Goal: find the uniaxial strain along z at which SrTiO3 (cubic perovskite) has an energy above the undeformed crystal of 7.0 meV/atom, give or take 0.5 meV/atom. Method: LDA in the unnamed code. The settings we could run are +0.6, +1.2, +1.8, +2.4 and +3 %. Nothing in between was computed.

First run at +1.8 %: 4.1 meV/atom.

The value so far is too low. Since the energy rises as the crystal is deformed further, the next run goes to +2.4 %, which gives 7.2 meV/atom. That is within the tolerance, so the search stops here.